At which strain along [111] under uniaxial stress does the uniaxial stress of Ni3Si (Cu3Au type) reach −2.49 GPa, within 0.60 GPa? Calculations with PET-MAD-S 1.6 in UPET answer this. The available settings are limited to -1.6, -0.8, +0.8 and +1.6 %.

The search starts at +1.6 %, which gives 5.36 GPa. It is known that more stretching needs more tensile stress. The value so far being too high, −0.8 % was chosen next and gave −2.84 GPa. This meets the target of −2.49 GPa within the tolerance, and the search stops after two runs. By interpolation, the value of exactly −2.49 GPa corresponds to about −0.698 %.